# Adjusting strain along [010] under uniaxial stress to reach a target volume per atom in Ga (Cmce)

This section reports on a search for the strain along [010] under uniaxial stress at which Ga (Cmce) attains a volume per atom of 19.520 Å³, with a tolerance of 0.020 Å³. All runs use PBEsol in GPAW 26.7.0. Calculations can be carried out only at the following settings: -2, -1, 0, +1 and +2 %.

The initial run was made at −2 % and produced 19.273 Å³. Because stretching a crystal usually gives it more volume, a value that is too low indicates which side of the range to pursue. The run at 0 % was chosen on that basis and yields 19.420 Å³. A straight line through the last two runs reaches the target at about +1.4 %. The nearest available setting is +1 %, which gave 19.526 Å³. The search is therefore complete, having required three runs in total.